Our search covers 12 crystals that contain magnesium. The target is a volume per atom of 33.006 Å³ with a tolerance of 0.600 Å³. Each step is one calculation with PBE in VASP 6.6.1. The table below gives the mean atomic mass of each candidate, which is known in advance.

<table>
<tr><th>candidate</th><th>mean atomic mass (u)</th></tr>
<tr><td>MgSc2C2 (P-6m2)</td><td>28</td></tr>
<tr><td>Mg5Te2 (P-6m2)</td><td>54</td></tr>
<tr><td>MgZr2O3 (C2/m)</td><td>42</td></tr>
<tr><td>Mg3PN (Pm-3m)</td><td>24</td></tr>
<tr><td>Mg4Cd (P-43m)</td><td>42</td></tr>
<tr><td>Mg4CdS3 (Pm-3m)</td><td>38</td></tr>
<tr><td>MgGeSb2 (R3m)</td><td>85</td></tr>
<tr><td>Mg3Be (Fm-3m)</td><td>20</td></tr>
<tr><td>MgSi3N2 (P6mm)</td><td>23</td></tr>
<tr><td>MgNb2O4 (I4/mmm)</td><td>39</td></tr>
<tr><td>MgZr2Au2 (I4/mmm)</td><td>120</td></tr>
<tr><td>MgCr (CsCl type)</td><td>38</td></tr>
</table>

Among crystals that contain magnesium, a higher mean atomic mass has mostly gone with a larger volume per atom in earlier results. This helps us decide which candidate to try. The search opens with MgCr, whose volume per atom turns out to be 18.357 Å³. That is too low, so next we pick a crystal with a higher mean atomic mass: MgGeSb2, at 85 u. It gives 32.912 Å³. That value is near enough to the target, and we stop here with this crystal.